# Searching among crystals of space group P4/mmm for a wanted transverse speed of sound

Which of 13 crystals of space group P4/mmm has a transverse speed of sound of 3.264 km/s, within 0.100 km/s? We calculate the transverse speed of sound one candidate at a time with PBE in Quantum ESPRESSO.

The table below lists the mean nearest-neighbour distance for each candidate, taken from earlier calculations.

```
candidate,mean nearest-neighbour distance (Å)
CuPbPF,2.301
LiInS,2.559
CaPbS2,2.934
Cd2SeS,2.804
Al2CuRh,2.595
SrHf2PbO6,2.246
Pb2TeSe,3.201
YSc2AlN4,2.102
MgCdO2,2.287
BaSrF4,2.594
RbKH2,2.943
Sr2TeSe,3.262
Na2TaNbO6,2.150
```

Earlier results for crystals of space group P4/mmm point to a trend. A larger mean nearest-neighbour distance mostly comes with a lower transverse speed of sound, so we pick candidates accordingly.

For Al2CuRh, the first crystal calculated, the transverse speed of sound is 3.090 km/s.

The result is below the target, which points to a crystal with a smaller mean nearest-neighbour distance. For LiInS, with a mean nearest-neighbour distance of 2.559 Å, the value obtained is 2.143 km/s.

LiInS does not follow the rule of thumb: its result lies further from the target. Other things besides the mean nearest-neighbour distance matter, and the search continues. Because the result is too low, Na2TaNbO6 is calculated next. Its mean nearest-neighbour distance of 2.150 Å is smaller, and it yields 4.439 km/s.

A linear estimate based on the last two results gives a mean nearest-neighbour distance of about 2.359 Å. The closest remaining candidate, CuPbPF with 2.301 Å, gives 1.965 km/s.

The linear estimate from the last two results points to a mean nearest-neighbour distance near 2.222 Å. The nearest remaining crystal is SrHf2PbO6 (2.246 Å), which gives 3.247 km/s.

That matches the target within the tolerance. This crystal is the one we were looking for.